**Finding the biaxial strain in the (0001) plane that gives Si3N4 (P31c) a target density**

At what biaxial strain in the (0001) plane does the density of Si3N4 (P31c) come to 3.176 g/cm³, within 0.006 g/cm³? To find out, we ran PET-MAD-S 1.6+D3(BJ) calculations in UPET at several settings. The settings open to us are 0, +0.8, +1.6 and +2.4 %, and no runs are possible in between.

The first run, at +1.6 %, gives 3.142 g/cm³. Our current value is too low. Physics points the way here: stretching a crystal usually lowers its density. Following that, we moved to +0.8 % and obtained 3.179 g/cm³. The result is within the tolerance, which completes the search after two runs. Between the runs, the value of 3.176 g/cm³ would be hit exactly at around +0.865 %.